The question here is which strain along [110] under uniaxial stress gives Al5Ni2 (I4/mmm) a volume per atom of 13.75 Å³, within 0.02 Å³. I calculated it with PBEsol in VASP 6.6.1. The only settings available for runs are -1.2, 0, +1.2 and +2.4 %.

At 0 % the result is 13.70 Å³. The result so far is too low. Since stretching a crystal usually gives it more volume, I moved to +2.4 %, which gives 13.87 Å³.

From a linear estimate over the last two runs, the target should be near +0.7 %. The nearest setting I can use is +1.2 %: 13.78 Å³. Result of the search: no setting fits. 13.75 Å³ falls between the results for the neighbouring settings 0 % and +1.2 %, outside the tolerance of both. Closest is +1.2 % (13.78 Å³). A straight line through the two results crosses the target at about +0.8 %.